The task: find the shear strain between [11-20] and [1-100] at which LuSiO (R-3m) has a band gap of 1.816 eV, to within 0.002 eV. We compute with B3LYP in the unnamed code. Only 0, +1.12, +2.25 and +3.38 % are available as settings for the runs.

A first run at 0 % returns 1.821 eV.

We start at the end of the available settings, and the value comes out too high. The remaining settings all lie on one side, so we take +2.25 % next and find 1.800 eV.

The runs at 0 % and +2.25 % bracket the target. We try +1.12 % in between and obtain 1.816 eV.

We accept this result, since it falls within the tolerance around the target 1.816 eV. The search ends after three runs.